At which biaxial strain in the (001) plane does the density of CaSi (Cmcm) come to 2.43 g/cm³, within 0.01 g/cm³? This is answered by PBEsol calculations carried out in the unnamed code. Calculations can be carried out only at -0.8, 0, +0.8 and +1.6 %.

The first run, at 0 %, gives 2.46 g/cm³. It is known that stretching a crystal usually lowers its density. With the current value too high, +0.8 % was therefore chosen next, and 2.43 g/cm³ was obtained. This is within the tolerance, and the search ends.